Target: a density of 18.810 g/cm³, within 0.400 g/cm³. Candidates: 12 crystals that contain platinum. Method: PBEsol in VASP 6.6.1, one candidate per run.

We already know the mean atomic mass of all candidates. The table shows it.

| candidate | structure | mean atomic mass (u) |
|---|---|---|
| Ni2PtSn | Heusler | 107.79 |
| TiPt | Pmma | 121.47 |
| Al2PdPt | P4/mmm | 88.87 |
| Fe2CoNi4Pt | Pmm2 | 75.06 |
| Co3PtSi8 | Pmmm | 49.71 |
| CoCu5AgPt | Pmm2 | 84.95 |
| FePt2 | I4/mmm | 148.67 |
| Pd3Pt3Si2 | Pmmm | 120.08 |
| Fe2Co2Pt | R3m | 84.93 |
| FePt3 | R-3m | 160.27 |
| LiSc2Pt | Heusler | 72.98 |
| NiAu2Pt | P2/m | 161.93 |

In earlier results for crystals that contain platinum, a higher density mostly comes with a higher mean atomic mass. Candidates are chosen with this in mind.

First, FePt2: the density is 17.698 g/cm³. Since this is too low, a crystal with a higher mean atomic mass is taken next: FePt3, with a mean atomic mass of 160.27 u, which gives 18.626 g/cm³. It meets the target within the tolerance. The search ends after two runs.